Here there are 8 crystals of two elements, and the goal is the one whose shear modulus comes to 57.32 GPa, within 1.00 GPa. Each candidate is calculated separately with MEAM, using LAMMPS.

Here is the mean nearest-neighbour distance for each candidate, taken from earlier calculations:

| candidate | mean nearest-neighbour distance (Å) |
|---|---|
| Co7Ni (Fm-3m) | 2.50 |
| CoCu (R-3m) | 2.52 |
| CuAg (R-3m) | 2.68 |
| FeCo8 (I4/mmm) | 2.47 |
| CrNi3 (P-6m2) | 2.50 |
| TiNi (CsCl type) | 2.57 |
| Co7Ni (Pmm2) | 2.49 |
| CoNi3 (Cu3Au type) | 2.50 |

What guides the choice is a trend in earlier results for crystals of two elements: where the mean nearest-neighbour distance is larger, the shear modulus is mostly lower.

The first calculation is for Co7Ni (Pmm2), and the result is 88.51 GPa.

The result is too high, so a crystal with a larger mean nearest-neighbour distance comes next: TiNi, with a mean nearest-neighbour distance of 2.57 Å. It gives 56.84 GPa.

This is the one we wanted, and the search ends after two runs.